The question here is what pressure brings the band gap of Si2SnCO8 (P3m1) to 2.91 eV, to within 0.02 eV. Calculations with PBEsol in GPAW 26.7.0 answer it. For this check, the available settings are 0, 1.5, 3, 4.5 and 6 GPa, so the answer has to come from one of those.

Starting point 0 GPa, result 2.67 eV. The value from the first run is too low, and that run used the end setting of the range. So the only settings worth trying are on the opposite side. With 1.5 GPa the result is 2.79 eV. A straight line through the last two runs reaches the target at about 3.0 GPa. The nearest available setting is 3 GPa, which gives 2.90 eV. That meets the target of 2.91 eV: 3 GPa gives 2.90 eV, after three runs in total.